Which of the crystals that contain antimony had the maximum zone-centre phonon frequency without LO shift we wanted

We had 12 crystals that contain antimony and wanted one with a maximum zone-centre phonon frequency without LO shift of 412.6 cm⁻¹, give or take 20.0 cm⁻¹. Each candidate took its own PBEsol calculation in VASP, one after the other. The table below gave the volume per atom for every candidate, taken from earlier calculations.

```
candidate              volume per atom (Å³)
AlGa3Sb3As (R3m)                      27.30
Al4SbP2N (Pmm2)                       18.72
SnSb3 (R-3m)                          29.02
GaIn2Sb3 (P3m1)                       32.63
MgPtSb (half-Heusler)                 20.57
KPbSb (P4/nmm)                        37.83
InBSbN (R3m)                          17.14
GaInSb2 (P-4m2)                       31.56
Ca2Sb (I4/mmm)                        30.62
CuSiSbS (R3m)                         21.37
AlSb3P4 (P-4m2)                       25.30
AlGa2InSb4 (Pmm2)                     30.18
```

Among crystals that contain antimony, earlier results showed a larger volume per atom mostly going with a lower maximum zone-centre phonon frequency without LO shift, and that guided which candidate we picked.

1. The first candidate was Al4SbP2N, and its maximum zone-centre phonon frequency without LO shift came out as 630.6 cm⁻¹.
2. With the result above the target, we chose AlSb3P4, which had a larger volume per atom at 25.30 Å³, and got 418.8 cm⁻¹.

So this was the crystal we had been looking for.